# Determination of the share of O replaced by Cl at which TiVO4 (Cmmm) attains a target distance to the site's neighbours

We searched for the share of O replaced by Cl that brought the distance to the site's neighbours of TiVO4 (Cmmm) to 2.372 Å, within 0.010 Å, using PBEsol calculations performed with VASP. The grid of settings comprised 0, 6.25, 12.5 and 25 % only.

Starting at 0 %, we obtained 1.931 Å. Since the result from the extreme setting used first was too low, all remaining candidates lay on one side of it. The run with 12.5 % followed and yielded 2.373 Å. This lay close enough to the target of 2.372 Å, and the search stopped after two runs. An interpolation of the results indicated that exactly 2.372 Å would be obtained at roughly 12.47 %.